### Locating the pressure that sets the minimum direct gap of ZnSe (zinc blende)

The aim was to find the pressure that brings the minimum direct gap of ZnSe (zinc blende) to 1.35 eV, within 0.01 eV. The calculations used PBEsol in Quantum ESPRESSO. No setting other than 0, 1, 2 and 3 GPa is accessible to the calculations.

We started at 3 GPa and obtained 1.41 eV. Starting at the limit of the range, the first run gave too high a value. The remaining settings all lie on one side of it. Of these, 2 GPa comes next. Its run gives 1.35 eV. This meets the tolerance. In total, the search required two runs.